Using the unnamed code with PBE, we search for the thickness of a film with (11-20) faces giving NaBiS2 (R-3m) a mean nearest-neighbour distance of 2.68 Å, within 0.01 Å. Only the settings 4.1, 8.1, 12.2 and 16.3 Å are available for runs.

First, at 8.1 Å: 2.64 Å. That is too low, and one run does not show which way to go, so a second run follows at 12.2 Å. It gives 2.68 Å. This lies within the tolerance of the target, so the search ends after two runs.